Which biaxial strain in the (0001) plane brings the band gap of GeC (P3m1) to 1.81 eV, within 0.02 eV, can be answered with PBEsol calculations in the unnamed plane-wave code, and that is what was done here. Runs are only possible at -4.5, -3, -1.5 and 0 %, so the answer has to come from one of those settings.

At 0 %, the first result is 1.98 eV.

The first run used the setting at the very end of the range, and its result was too high, so the search continued with the settings on the only side left, beginning with -3 %. It gave 1.82 eV.

That falls within the tolerance, so no further runs are needed.